Search over pressure for the volume per atom of Na2NbCuO4 (P-6m2)

Question: at which pressure does the volume per atom of Na2NbCuO4 (P-6m2) reach 13.48 Å³, within 0.06 Å³? The answer is obtained from MACE-MPA-0 calculations in MACE 0.3.16. Calculations are available only at 0, 1.5, 3 and 6 GPa.

An initial calculation at 6 GPa gives 12.59 Å³.

It is known that pressure lowers the volume per atom. As the value so far is too low, the search continued with 1.5 GPa. The result was 13.44 Å³.

The deviation from the target 13.48 Å³ is within the tolerance, so the search stops here.